### Biaxial strain in the (001) plane as a means of setting the volume per atom of LaIr2 (cubic Laves)

Using UPET 0.3.1 and PET-OMAD-S, a series of runs was performed on LaIr2 (cubic Laves) to locate the biaxial strain in the (001) plane at which its volume per atom equals 18.06 Å³ within 0.03 Å³. The setting may take the values -4.5, -3, -1.5 and 0 % and no others.

The value obtained at -1.5 %, the starting point, is 18.53 Å³. The result up to this point is too high. Given that stretching a crystal usually gives it more volume, the setting -4.5 % is taken next, and it gives 18.05 Å³. This result is close enough to the target, within the stated tolerance, and the search ends at this point. An interpolation between the runs places the exact target of 18.06 Å³ near -4.44 %.